Goal: find the biaxial strain in the (001) plane at which Ba2ZrSnO6 (P4/mmm) has a minimum direct gap of 2.42 eV within 0.02 eV, using PBEsol calculations in VASP. Runs are possible only at -2.4, -1.2, 0, +1.2 and +2.4 %.

Starting at +1.2 % yields 2.53 eV. One point cannot show which way lowers the value, so a second run is made at 0 %: 2.62 eV. Following a straight line through the last two runs leads to about +2.7 %. At +2.4 %, nearest to that, the result is 2.43 eV. The target of 2.42 eV is met within the tolerance, and the search is complete after three runs.